# Finding the biaxial strain in the (001) plane that gives ZnAlGaS4 (I-4) the required in-plane stress

Target: an in-plane stress of 0.88 GPa for ZnAlGaS4 (I-4), within 0.20 GPa. Setting varied: biaxial strain in the (001) plane. Method: PBEsol in VASP 6.6.1. Only the settings -2.4, -1.2, +1.2 and +2.4 % can be used here, so any value in between has to be judged from these runs.

A first calculation at -2.4 % returns -1.80 GPa.

The current value is too low, and more stretching needs more tensile stress. This points to +1.2 % as the next setting. The run gives 0.74 GPa. This is acceptably close to the target of 0.88 GPa, so the search is complete.